Which strain along [0001] under uniaxial stress brings the density of LiSbTe2 (P-3m1) to 5.896 g/cm³, within 0.004 g/cm³? PBEsol calculations in VASP give the answer. Runs are possible only at -3, -2, -1 and 0 %.

First run at 0 %: 5.807 g/cm³. Stretching a crystal usually lowers its density. With the current value too low, the next setting is −1 %, which yields 5.838 g/cm³. A straight line through the two latest runs hits the target at about −2.9 %. At −3 %, the nearest available setting, the result is 5.897 g/cm³. The result is within tolerance, which ends the search after three runs.